Using rev-vdW-DF2 in VASP, we look for the biaxial strain in the (0001) plane at which GeSb2Te4 (R3m) reaches a strain normal to the plane of 3.4 %, allowing 0.3 % either way. Runs can only be done at the following settings: -3, -1.5, +1.5 and +3 %.

At +1.5 %, the first calculation gives −1.6 %. Running −1.5 % next gives 1.8 %. The choice of side comes from the fact that a crystal that is stretched in a plane usually gets thinner across it, and the value before it was too low.

A straight line through the last two runs reaches the target at about −2.9 %. The nearest available setting is −3 %, which gives 3.5 %. With that, the result is inside the tolerance and no further runs are needed.